A formation energy of -0.821 eV/atom, to within 0.070 eV/atom, is the aim of a search among 10 crystals of four elements. Candidates are calculated one at a time with PBEsol in VASP. The table below lists the mean nearest-neighbour distance of the candidates as known from earlier calculations.

```
candidate,structure,mean nearest-neighbour distance (Å)
Sn4TeSeS2,Pm,2.686
Sr2VSbO6,P4/mmm,2.121
La2GaRuO6,I4/m,2.062
KLaTi2O6,P4/mmm,2.092
SrCaMg4Sb4,P2/m,2.933
Hf2TaNbN4,P-6m2,2.206
CsAlMo2O8,P-3m1,1.894
ZnCd3SeS3,R3m,2.424
Mg3Cd2Te2Se3,R3m,2.644
HfTiSn2O6,P4/mmm,2.126
```

Earlier results for crystals of four elements show that a larger mean nearest-neighbour distance mostly goes with a higher formation energy. This is used to guide the choice.

The first candidate is Sr2VSbO6, for which a formation energy of -2.447 eV/atom is obtained.

The result falls short of the target, and a candidate with a larger mean nearest-neighbour distance is therefore chosen, namely Sn4TeSeS2 (2.686 Å). It yields -0.394 eV/atom.

A straight line through the last two results places the target at a mean nearest-neighbour distance of about 2.568 Å. Of the remaining candidates, Mg3Cd2Te2Se3 comes nearest (2.644 Å) and gives -0.815 eV/atom.

The crystal sought is thus found after three runs.